Finding the share of Ga replaced by Al at which Ga3Tl3TeSe5 (Cm) reaches a target lattice parameter c

At what share of Ga replaced by Al does Ga3Tl3TeSe5 (Cm) reach a lattice parameter c of 9.4374 Å, within 0.0040 Å? Calculations with PBE+D3(BJ) in the unnamed code can answer that, as follows. Only the following settings can be run: 0, 33.3, 66.7 and 100 %.

I started at 0 %, which gives 9.4150 Å.

At an end of the range, the first value was too low. There is nothing further out to try, so the search steps inward to 66.7 %, where the value is 9.4703 Å.

Drawing a straight line through the last two points puts the target near 27 %. I used 33.3 %, the closest available setting, and got 9.4350 Å.

That falls within the tolerance around the target, which ends the search.